# Choosing the share of C replaced by Ge for a target volume per atom in SiC (zinc blende)

For SiC (zinc blende), we search for the share of C replaced by Ge that gives a volume per atom of 13.00 Å³, with a tolerance of 0.60 Å³. The calculations use PBEsol in GPAW. Runs can only be done at the following settings: 0, 25, 50, 75 and 100 %.

At 75 %, our first calculation gives 18.09 Å³. Too high so far. To see which way the value moves, we try 25 % and get 12.70 Å³. This value is close enough to the target, and we stop after two runs.